Among 8 films with (010) faces that contain sulfur, a crystal with a surface energy of 0.69 J/m², to within 0.01 J/m², was sought. Candidates were calculated one after another with MACE-MPA-0+D3(BJ), using MACE.

Values of the mean nearest-neighbour distance for each candidate were available from earlier calculations and are listed in the following table.

| candidate | crystal structure | film | mean nearest-neighbour distance (Å) |
|---|---|---|---|
| Cd4Te2SeS(010) | Cm | 11.0 Å | 2.6249 |
| Cu2GeS3(010) | Cc | 5.7 Å | 2.2280 |
| SrSO3(010) | P2_1/m | 10.5 Å | 1.7431 |
| InCuSeS(010) | Cc | 8.1 Å | 2.3536 |
| InS(010) | Pnnm | 5.3 Å | 2.7405 |
| CdSbS2Br(010) | C2/m | 7.8 Å | 2.5686 |
| BiSI(010) | Pnma | 4.2 Å | 2.7800 |
| BaS2(010) | C2/c | 4.8 Å | 2.4185 |

Earlier results for films with (010) faces that contain sulfur showed that those with a larger mean nearest-neighbour distance mostly had a lower surface energy, and this guided the choice of candidates.

1. Starting with Cd4Te2SeS(010), the calculation gave 0.35 J/m².
2. As the value fell short of the target, the next candidate was SrSO3(010), whose mean nearest-neighbour distance was smaller at 1.7431 Å. The result was 0.74 J/m².
3. As the value exceeded the target, the next candidate was Cu2GeS3(010), whose mean nearest-neighbour distance was larger at 2.2280 Å. The result was 0.68 J/m².

The search concluded with Cu2GeS3(010), whose value of 0.68 J/m² met the target.